# Tuning the volume per atom of BaCuF4 (Cmc2_1) by strain along [001] under uniaxial stress

This entry seeks the strain along [001] under uniaxial stress at which BaCuF4 (Cmc2_1) has a volume per atom of 13.97 Å³. A deviation of 0.01 Å³ is accepted. The runs use PET-OMAD-S in UPET 0.3.1. Runs are available only at the following settings: -3, -2, -1 and 0 %.

Starting at 0 % gives a value of 14.07 Å³. The value so far is too high. It is known that stretching a crystal usually gives it more volume. The next setting is chosen on the side this points to. That setting is -1 %. It gives 14.03 Å³. The direction was right, the step too short. A run at -3 % goes further. The result is 13.97 Å³. This value counts as a match for the target of 13.97 Å³. The search ends here.

The table below lists all runs in the order in which they were made.

```
strain (%)  volume per atom (Å³)
0                          14.07
-1                         14.03
-3                         13.97
```